This search seeks the pressure at which the volume per atom of SiO2 (P4_12_12) equals 12.8 Å³ within 0.2 Å³, computed with SevenNet-l3i5 in SevenNet. The accessible settings are restricted to 0, 4, 8 and 12 GPa.

We begin at 0 GPa and obtain 15.4 Å³.

With the value too high, the next step follows from physics: pressure lowers the volume per atom. Hence 4 GPa, giving 12.8 Å³. This satisfies the tolerance, and the search is complete after two runs.